Among 11 crystals of space group Amm2, we looked for a density of 9.016 g/cm³ to within 0.200 g/cm³, calculating one candidate at a time with PET-MAD-S 1.6 in UPET. We used the known mean atomic mass of the candidates, listed here.

| candidate | mean atomic mass (u) |
|---|---|
| AgGaS2 | 60.43 |
| KTaO3 | 53.61 |
| Ga3InSb3As | 95.52 |
| ZrNbSi4 | 49.41 |
| GaIn3Sb3N | 99.18 |
| HfTiGe2 | 92.90 |
| PdPt5Ge3 | 144.41 |
| GaB3P2N2 | 24.01 |
| TaNbMoP3 | 77.12 |
| Al3GaSbAs2P | 56.66 |
| Zn3CdTe2S2 | 78.48 |

Earlier results for crystals of space group Amm2 showed that those with a higher mean atomic mass mostly have a higher density. This guided the choice of candidates. We started with ZrNbSi4, which gave 5.215 g/cm³. This was too low, so a crystal with a higher mean atomic mass came next: HfTiGe2, whose mean atomic mass is 92.90 u. It gave 9.010 g/cm³. This was the crystal we were looking for, so the search ended after two runs.